**Locating a prescribed Young's modulus within crystals of three elements**

The aim is to find, among 11 crystals of three elements, one with a Young's modulus of 258.77 GPa, within 9.00 GPa. Candidates are calculated one after the other with PET-MAD-S 1.6+D3(BJ) in UPET.

Previous calculations provide the following volume per atom for the candidates.

```
candidate         volume per atom (Å³)
Ga3InSb4 (P-43m)                29.910
In5SbAs4 (I-4m2)                29.184
Ga4Se3S (P-6m2)                 23.564
ZrSiC2 (R3m)                    13.264
YScN2 (Cm)                      12.874
Ti2Br3Cl5 (P1)                  26.783
Al3Ga5Te8 (P3m1)                30.516
Ta3NbP4 (C2)                    15.499
YGa2N3 (P-3m1)                  10.932
In3AsP2 (Imm2)                  26.212
ScBiTe3 (R3m)                   31.907
```

Among crystals of three elements, a larger volume per atom has mostly gone with a lower Young's modulus in earlier results. The search uses this as a guide.

The search starts with ScBiTe3, which gives 55.80 GPa.

The result falls short of the target. Next comes Ta3NbP4, whose volume per atom is smaller at 15.499 Å³. Result: 258.28 GPa.

The search ends with this crystal.